**Choosing the pressure at which Na6CS (Pmmm) attains a required lattice parameter b**

For Na6CS (Pmmm), which pressure gives a lattice parameter b of 5.06 Å, within 0.02 Å? We answer this with calculations in UPET, using PET-MAD-S 1.6. Runs are possible at 0, 1.5, 3 and 4.5 GPa and at no other settings.

The search starts at 0 GPa. The result there is 5.21 Å. So far the result is too high. Given that pressure usually shortens the lattice parameters, the setting on the side indicated is 3 GPa, and it yields 5.02 Å. Since the target falls between the values at 0 GPa and 3 GPa, we try 1.5 GPa, which lies in between, and obtain 5.11 Å. The target of 5.06 Å lies between the results for 1.5 GPa and 3 GPa, which are neighbouring settings, yet neither result falls within the tolerance. The closer of the two is 3 GPa, with 5.02 Å. A straight line between the two results reaches the target at about 2.3 GPa.

The table below lists every run described above, in the order in which it was carried out.

```
pressure (GPa)  b (Å)
0                5.21
3                5.02
1.5              5.11
```